At which biaxial strain in the (001) plane does the volume per atom of Y2BiO2 (I4/mmm) reach 18.809 Å³, within 0.030 Å³? Calculations with LDA in CP2K 2026.2 answer this. The calculations can be done at -0.75, 0, +0.75 and +1.5 % only.

A first run at 0 % gives 18.998 Å³. The current result is too high. Because stretching a crystal usually gives it more volume, the search turned to -0.75 %, which gave 18.805 Å³. The value falls within the tolerance. The search took two runs in all.